Here we go through 14 films that contain selenium, calculating the electron affinity of one at a time with PBE in Quantum ESPRESSO, until one reaches 4.33 eV within 0.05 eV.

For each candidate the band gap is already known from earlier calculations:

```
candidate,crystal structure,film,band gap (eV)
LaCuSeO(100),P4/nmm,6.1 Å,0.992
Zn4CdSe5(11-20),R3m,6.2 Å,1.755
Pb3TeSe2(010),C2/m,20.2 Å,0.413
NaSbSeS(11-20),R3m,10.2 Å,1.066
ZnSe2(110),Pa-3,9.0 Å,0.862
Cd5Se4S(11-20),R3m,8.7 Å,1.399
Hg5Te3Se2(100),C2,20.5 Å,0.157
Zn3Cd2Te3Se2(11-20),R3m,6.6 Å,1.562
In2SeS(100),Pmn2_1,8.2 Å,1.306
MgZnSe2(11-20),P3m1,4.1 Å,2.884
Hg5Te2Se2S(11-20),R3m,9.0 Å,0.652
AlCuSe2(110),I-42d,4.0 Å,2.488
MgCdSeS(11-20),R3m,4.2 Å,2.590
Zn5Te2SeS2(010),Imm2,8.2 Å,1.419
```

Among films that contain selenium, a larger band gap has in earlier results mostly gone with a smaller electron affinity, and we use this to pick the next candidate. First we calculate NaSbSeS(11-20) and obtain 3.64 eV. The result is below the target. Next is Hg5Te3Se2(100), with a smaller band gap of 0.157 eV, which gives 5.18 eV. Linear estimation from the last two results points to a band gap of about 0.659 eV. Next is Hg5Te2Se2S(11-20), closest at 0.652 eV, giving 4.57 eV. A straight line through the last two results puts the target at a band gap of about 0.847 eV. Of the crystals left, ZnSe2(110) comes nearest, at 0.862 eV, and gives 4.35 eV. This is the crystal we were after, which ends the search after four runs.